## Adjusting biaxial strain in the (0001) plane to reach a chosen strain normal to the plane in ZnSnO3 (R32)

I wanted to find the biaxial strain in the (0001) plane at which the strain normal to the plane of ZnSnO3 (R32) reaches -0.91 %, within 0.20 %, using PBEsol+D3 calculations in SIESTA 5.4.2. In this setup, runs are possible only at -2, -1, +1 and +2 %.

The first run, at +2 %, gave -1.86 %. The value so far is too low. Since a crystal that is stretched in a plane usually gets thinner across it, I moved to +1 %, which gave -0.94 %. The result lies within the tolerance of the target, so no further runs are needed.